**The biaxial strain in the (0001) plane at which BN (P6_3/mmc) attains a specified band gap**

The aim is to find the biaxial strain in the (0001) plane at which BN (P6_3/mmc) attains a band gap of 3.404 eV (tolerance 0.006 eV). Calculations with LDA (VWN) in FLEUR MaX-R8.1 are used to answer this. The crystal structures had been relaxed beforehand with rev-vdW-DF2. Only the settings -1.5, -1, -0.5 and 0 % are accessible to the calculations.

At 0 %, the initial calculation yields 3.361 eV.

An extreme setting was used for the first run, and the resulting value fell short of the target. The remaining settings all lie on one side of it. Of these, -0.5 % came next and gave 3.401 eV. The value is sufficiently close to the target of 3.404 eV, and the search is complete after two runs.